For Si2N2O (Cmc2_1), the biaxial strain in the (001) plane is sought at which the in-plane stress equals 7.769 GPa to within 0.800 GPa. The runs were made in UPET with PET-OMat-S. For this question, results can be obtained at -2.4, -1.2, +1.2 and +2.4 % only.

A first run was made at +1.2 %, giving 3.994 GPa. Because more stretching needs more tensile stress, a value that is too low indicates on which side the next setting should lie. The run is therefore made with +2.4 %. It gives 8.281 GPa. As the target is reached within the tolerance, the search is stopped. Two runs were made in all.